Which of these 14 crystals of four elements has a bulk modulus of 40.8 GPa, within 4.0 GPa? We find out by calculating bulk modulus for one candidate after another with MACE-MPA-0 in MACE.

Let's start from what we have: the volume per atom of every candidate, known from earlier calculations.

| candidate | volume per atom (Å³) |
|---|---|
| AlGa2SbAs2 (Imm2) | 25.544 |
| InAgHg2Se4 (Cm) | 30.247 |
| GaIn4As4P (I-4m2) | 27.899 |
| AlInSbP (P-4m2) | 27.724 |
| La2TeSO2 (Aem2) | 21.499 |
| Mg3ZnCd2O6 (C2/m) | 11.088 |
| ReWMoO9 (P2/m) | 15.480 |
| Zr4SeC2S (P-6m2) | 16.052 |
| Ba2ZrHfO6 (P4/mmm) | 15.148 |
| Zr2VRu3Si3 (Amm2) | 15.294 |
| Y2GaInS6 (P-6m2) | 24.084 |
| Al5As2P2N (R3m) | 19.573 |
| Hf3TiNi4Si4 (P-43m) | 15.587 |
| Al3Ga2AsN4 (Imm2) | 13.094 |

So to pick the next candidate, we lean on what earlier results show for crystals of four elements: those with a larger volume per atom mostly have a lower bulk modulus.

We start with La2TeSO2, and its bulk modulus comes out at 83.3 GPa. The value being too high, the search turns to AlInSbP, which has a larger volume per atom (27.724 Å³). Its calculated value is 58.0 GPa. Too high. Next is InAgHg2Se4, whose volume per atom is larger at 30.247 Å³, and it gives 38.6 GPa. So the search stops here: this crystal is the one, found after three runs.